Pressure as a means of setting the volume per atom of Al10WMo (P312)

We seek the pressure at which the volume per atom of Al10WMo (P312) equals 14.74 Å³ to within 0.07 Å³. The calculations use r2SCAN as implemented in the unnamed code. Runs are limited to 0, 4, 8 and 16 GPa, and no intermediate settings are available.

The first run, at 0 GPa, gives 15.12 Å³. Physically, pressure lowers the volume per atom. As the value so far is too high, the next run was made with 4 GPa, which yields 14.71 Å³. The deviation from the target is now within the tolerance. In all, two runs were made. From an interpolation between the runs, exactly 14.74 Å³ would lie near 3.71 GPa.